What we set out to find was the biaxial strain in the (0001) plane that brought the mean nearest-neighbour distance of Co2Ni4Pd (R-3m) to 2.4991 Å within 0.0006 Å, using EAM calculations in LAMMPS 22 Jul 2025. Only the settings -1.2, 0, +1.2 and +2.4 % are admissible for the calculations.

We started at 0 % and got 2.4980 Å.

Since stretching a crystal usually moves its atoms apart, and our value was too low, we went to +1.2 % next. It came out at 2.5008 Å. In the end no setting worked. The target of 2.4991 Å lay between the results for 0 % and +1.2 %, which were neighbours, but neither result fell within the tolerance. The closer one was 0 %, with 2.4980 Å. A straight line between the two results reached the target at about +0.5 %.